Among 10 crystals of space group Cmmm, one with a Fermi velocity of 3.926 ×10⁵ m/s, to within 0.080 ×10⁵ m/s, is sought. Each candidate is calculated in turn with PBE in VASP 6.6.1. The following values of volume per atom come from earlier calculations on the candidates.

```
candidate,volume per atom (Å³)
VW,14.8
TiW,16.2
V3Mn,12.6
CoNiPt2,13.5
TaV,16.1
Ta3W,17.7
Fe2CoNi,11.3
PtIr3,14.8
TaMn,14.7
TaGa,16.8
```

For crystals of space group Cmmm, earlier results link the volume per atom to the Fermi velocity: where the volume per atom is larger, the Fermi velocity is mostly higher. The choice of candidates follows this. First, V3Mn is calculated: 3.675 ×10⁵ m/s. The target lies above this value, so CoNiPt2, at a larger volume per atom of 13.5 Å³, is calculated next: 2.955 ×10⁵ m/s. Contrary to the rule, CoNiPt2 leads away from the target. The volume per atom alone does not decide the outcome, and the search continues. Since the value is below the target, TaV is chosen for its larger volume per atom of 16.1 Å³. Its result is 3.858 ×10⁵ m/s. This is the crystal sought. The search took three runs.